We want the pressure at which V2CO (R-3m) has a mean nearest-neighbour distance of 2.0332 Å, give or take 0.0007 Å, and find it with PBEsol in GPAW. We can run calculations at 0, 1.5, 3 and 6 GPa and at no other settings.

The first run, at 0 GPa, gives 2.0378 Å. The current value is too high. It is known that pressure usually brings the atoms closer together, so 3 GPa is the sensible next step. The run at 3 GPa gives 2.0311 Å. A straight line through the last two runs reaches the target at about 2.1 GPa. The nearest available setting is 1.5 GPa, which gives 2.0344 Å. None of the available settings is within the tolerance. The target, 2.0332 Å, falls between the results for 1.5 GPa and 3 GPa, and these two are neighbours. Of the two, 1.5 GPa is closer, with 2.0344 Å. Drawing a straight line between the two results gives about 2.0 GPa for the target.